# Searching films that contain oxygen for one with a wanted ionisation energy

Here is how I searched the 12 films that contain oxygen for one with an ionisation energy of 7.795 eV, to within 0.100 eV. Each ionisation energy was calculated separately with LDA in SIESTA. I should add that the structures used here had already been relaxed with PBE. The following table gives the band gap of all the candidates, as found in earlier calculations.

| candidate | crystal structure | film | band gap (eV) |
|---|---|---|---|
| Ga2Ge2O7(001) | C2/c | 9.3 Å | 2.64 |
| ZnSnO3(11-20) | R3c | 5.4 Å | 1.10 |
| YTaO4(010) | P2/c | 5.5 Å | 4.56 |
| HfGeO4(001) | I4_1/a | 5.3 Å | 3.11 |
| Sc2Si2O7(110) | C2/m | 10.2 Å | 3.93 |
| Ba2MnO3(001) | C2/c | 19.0 Å | 0.56 |
| ZrHfO4(010) | P2_1/m | 7.2 Å | 3.48 |
| Y2O3(0001) | R-3c | 7.6 Å | 3.10 |
| ZnBeO2(110) | I-42d | 9.1 Å | 2.73 |
| Y2Al2SeO5(11-20) | – | 11 Å, Se at the surface | 2.56 |
| CaSnO3(001) | Pnma | 11.2 Å | 1.23 |
| HfO2(001) | P2_1/c | 5.2 Å | 4.09 |

In earlier results for films that contain oxygen, the ones with a larger band gap mostly have a higher ionisation energy too, so I picked candidates with that in mind.

My first choice was HfO2(001), and its ionisation energy turned out to be 7.289 eV. Being too low, the result pointed to a crystal with a larger band gap. That was YTaO4(010), at 4.56 eV, with a result of 7.836 eV. That matches 7.795 eV, so this crystal is the one the search was after.